# Search over pressure for a chosen lattice parameter b of AlGaAsP (Pmm2)

Goal: find the pressure that brings the lattice parameter b of AlGaAsP (Pmm2) to 3.9540 Å, give or take 0.0040 Å. Method: GFN1-xTB, code: tblite. Runs are possible only at 0, 1.5, 3 and 4.5 GPa.

At 0 GPa the result is 3.9834 Å. The current result is too high. It helps to recall that pressure usually shortens the lattice parameters. Following that, we moved to 3 GPa, with a result of 3.9305 Å.

From the last two runs, a straight line predicts the target at roughly 1.7 GPa. The nearest setting on offer is 1.5 GPa. It yields 3.9553 Å. This is within the tolerance, and the search is complete after three runs.